### Searching films with (110) faces for a set ionisation energy

Which of 16 films with (110) faces had an ionisation energy of 7.422 eV, within 0.100 eV? We calculated one candidate after another with PBE in GPAW.

The mean nearest-neighbour distance of each candidate was known from earlier calculations:

```
candidate	crystal structure	film	mean nearest-neighbour distance (Å)
LiCl(110)	rock salt	14.6 Å	2.4614
Si3GeC2(110)	C222_1	13.7 Å	2.0139
Cd2As2O7(110)	C2/m	16.7 Å	1.8173
AlAs(110)	zinc blende	22.3 Å	2.4729
BeSe(110)	zinc blende	14.6 Å	2.2154
InCuSe2(110)	I-42d	4.2 Å	2.4627
BeS(110)	zinc blende	5.2 Å	2.0532
GaAs(110)	zinc blende	10.2 Å	2.4822
K6BrCl5(110)	P2/m	11.8 Å	3.0202
ZnSe(110)	zinc blende	8.1 Å	2.4269
InAs(110)	zinc blende	8.7 Å	2.6537
ZnS(110)	zinc blende	3.9 Å	2.2662
CdBiS2Br(110)	C2/m	7.8 Å	2.5900
In2Ge2O7(110)	C2/m	5.3 Å	1.8523
ZrCoBi(110)	half-Heusler	11.0 Å	2.5920
CrS2(110)	I-42d	5.4 Å	2.3026
```

For films with (110) faces, a larger mean nearest-neighbour distance had mostly come with a lower ionisation energy in earlier results, so the search followed that trend.

The first candidate was GaAs(110), with an ionisation energy of 4.936 eV. To bring the value up, we picked In2Ge2O7(110), with a smaller mean nearest-neighbour distance of 1.8523 Å, and obtained 7.402 eV. This was the crystal the search had been looking for, found after two runs.